Using PBE in VASP, I search for the biaxial strain in its plane at which the work function of ZrSnTe4 (single layer) equals 5.37 eV, within 0.01 eV. For this question, I am limited to -0.8, 0, +0.8 and +1.6 %.

I begin at 0 %, which gives 5.25 eV.
Since the result lies below the target and one run says nothing about the direction, I add a run at +0.8 %, which gives 5.31 eV.
If I draw a straight line through the last two results, it meets the target near +1.60 %. I run the closest available setting, +1.6 %, and obtain 5.37 eV.
This result lies within the tolerance of the target value, so no further run is needed.